## Candidates with a given defect formation energy from chromium vacancies

This section looks for a crystal among 9 chromium vacancies whose defect formation energy is 5.1 eV, within 0.2 eV. Candidates are calculated one after another with PBE in the unnamed code. Listed below is the maximum shift of a host atom of the candidates, as found in earlier calculations.

```
candidate   crystal structure                               defect  max. shift of a host atom (Å)
CrMoCN                   Pmm2         Cr vacancy, cell of 31 atoms                          0.116
SrCrO3       cubic perovskite         Cr vacancy, cell of 39 atoms                          0.314
HfTiCrN3                 Imm2         Cr vacancy, cell of 29 atoms                          0.144
Cr2SiGeSe6                  –  Cr vacancy, sheet, cell of 29 atoms                          0.249
ZnCr2O4              I4_1/amd         Cr vacancy, cell of 27 atoms                          0.250
NaLiCr2O4                 P-1         Cr vacancy, cell of 31 atoms                          0.226
Nb2CrB2                P4/mbm         Cr vacancy, cell of 29 atoms                          0.078
HfNbCrN3                 P3m1         Cr vacancy, cell of 23 atoms                          0.143
CrSb2                  I4/mcm         Cr vacancy, cell of 23 atoms                          0.095
```

Within chromium vacancies, earlier results point to a higher defect formation energy for those with a larger maximum shift of a host atom, in most cases. This serves as a guide in the search.

Starting with the Cr vacancy in ZnCr2O4, the calculation gives 4.1 eV. With the result too low, the Cr vacancy in SrCrO3 follows, having a larger maximum shift of a host atom of 0.314 Å. It gives 5.0 eV. With this result, the search has found its crystal.